In this example we had 11 crystals that contain iodine and wanted to find one with a formation energy of -1.12 eV/atom, within 0.05 eV/atom. We calculated the formation energy with PBEsol in VASP, one candidate at a time. For each candidate, the volume per atom was available from earlier calculations, and we gathered these values into the table below.

```
candidate    structure  volume per atom (Å³)
CsGeI2Cl          Pmm2                 37.64
Cs2LiInI6       P4/mmm                 40.98
Ba2NaTlI6       P4/mmm                 57.83
NaAg3I4          P-43m                 35.71
Co2IN             P3m1                 14.30
Li2CuI3          P-3m1                 24.35
AgAuI2            P3m1                 32.89
K2PtI3Br          Amm2                 38.79
RbAg3IBrCl2     P4/mmm                 26.89
MgCdAsI            R3m                 32.24
RbAu3IN           P3m1                 28.33
```

Our choice was guided by earlier results for crystals that contain iodine. In those, a larger volume per atom had mostly come with a lower formation energy.

1. We began with RbAg3IBrCl2 and obtained a formation energy of -0.60 eV/atom.
2. Since the value was too high, the next candidate needed a larger volume per atom. We took CsGeI2Cl (37.64 Å³), which gave -1.14 eV/atom.

Its result fell within the tolerance of the target, and we ended the search after two runs.